Among 8 crystals that contain molybdenum, we searched for one with a band gap of 1.76 eV to within 0.04 eV. Each candidate was calculated in turn with PBEsol+U as implemented in SIESTA 5.4.2.

The mean atomic mass of each candidate is already known and is listed below.

| candidate | structure | mean atomic mass (u) |
|---|---|---|
| Li2MoSnO6 | R-3 | 32.45 |
| Nb2MoO8 | Cmm2 | 37.25 |
| CrAgMoBiO8 | I-4 | 49.40 |
| Li2HfMoO6 | R-3 | 38.43 |
| MgMoO4 | Cmcm | 30.71 |
| Sr2NiMoO6 | I4/m | 42.59 |
| AgMo2BiO8 | I-4 | 53.06 |
| Ta2MoO8 | Cmm2 | 53.26 |

For crystals that contain molybdenum, earlier results indicate that the band gap is mostly smaller where the mean atomic mass is higher. The choice of candidates follows this trend.

The first calculation, for Nb2MoO8, gave 1.16 eV.

To raise the result, the next candidate needed a lower mean atomic mass. MgMoO4, with 30.71 u, gave 3.79 eV.

The last result exceeded the target. We therefore moved to a higher mean atomic mass and calculated Li2MoSnO6 (32.45 u), obtaining 2.12 eV.

The search ended without a match. Given the results so far and the rule that guided the search, the wanted crystal should have a mean atomic mass between 32.45 u and 37.25 u. None of the untried candidates falls within this interval. The closest result was that of Li2MoSnO6, at 2.12 eV.